The question is which share of As replaced by P brings the band gap of AlAsO4 (I-4) to 5.7 eV, within 0.1 eV. Each run uses PBEsol in VASP. The search is limited to runs at 0, 25, 50, 75 and 100 %.

Run one: 0 %, with 4.3 eV. The first run sat at the edge of the settings and fell short. Only one side is left to try. 50 % comes next and yields 4.6 eV. The step helped but fell short. A run further on, at 100 %, yields 5.7 eV. That meets the target of 5.7 eV within tolerance. The search stops here, after three runs.